### Search over biaxial strain in the (0001) plane for the density of states near the Fermi level of Ni2AsP (P-6m2)

Question: at which biaxial strain in the (0001) plane does the density of states near the Fermi level of Ni2AsP (P-6m2) reach 0.41 states/eV per atom, within 0.01 states/eV per atom? The answer is obtained from r2SCAN calculations in GPAW. Lattice parameters and atomic positions come from an earlier relaxation with PBEsol. Calculations are available only at 0, +1, +2 and +3 %.

At +3 %, the calculation yields 0.51 states/eV per atom.

The value from the first run, taken at the outermost setting, was too high. This left one side of the range open, and +2 % was tried next, with the result 0.47 states/eV per atom.

Since the change was in the right sense but too small, +1 % is tried next, giving 0.44 states/eV per atom.

The straight line through the previous two results meets the target at roughly 0.0 %, so the next run is at 0 %, the closest setting available. It gives 0.41 states/eV per atom.

This meets the target within the tolerance. No further runs were made.